The question is at which biaxial strain in the (001) plane the band gap of MgZnSe2 (P-4m2) reaches 1.58 eV, within 0.01 eV. Calculations with PBEsol in VASP 6.6.1 answer it. The calculations cover only the settings 0, +0.75, +1.5 and +2.25 %.

The search starts at +0.75 %. This gives 1.70 eV. This lies above the target. To find the direction, a second run is made at +2.25 %. The result is 1.59 eV. That is within the tolerance, so no further run is needed.